Finding the biaxial strain in the (100) plane that gives SiGeSnN4 (Pm) a chosen mean nearest-neighbour distance

For SiGeSnN4 (Pm), which biaxial strain in the (100) plane gives a mean nearest-neighbour distance of 1.8319 Å, within 0.0010 Å? We answer this with calculations in VASP 6.6.1, using PBEsol. Runs are possible at -4.5, -3, -1.5 and 0 % and at no other settings.

We begin at 0 %, which gives 1.8343 Å. The current value is too high. It is known that stretching a crystal usually moves its atoms apart, so the appropriate next step is -3 %, for which the value is 1.8234 Å.

As the target lies between the results for -3 % and 0 %, a run at -1.5 %, between them, comes next. It gives 1.8284 Å. No available setting meets the tolerance. The neighbouring settings -1.5 % and 0 % give results on either side of 1.8319 Å, and the closest is 0 %, at 1.8343 Å. Interpolating linearly between them, the target would be reached at roughly -0.6 %.